Runs with LDA in GPAW are to find the pressure at which the density of ZrGeO4 (I4_1/a) is 6.351 g/cm³, within 0.020 g/cm³. Choice of setting is restricted to 0, 5, 10 and 15 GPa.

Run 1, at 0 GPa, gives 6.225 g/cm³. Value too low. Because pressure raises the density, the search moves to 5 GPa. Result: 6.351 g/cm³. That meets the target of 6.351 g/cm³ within tolerance after two runs. Search complete.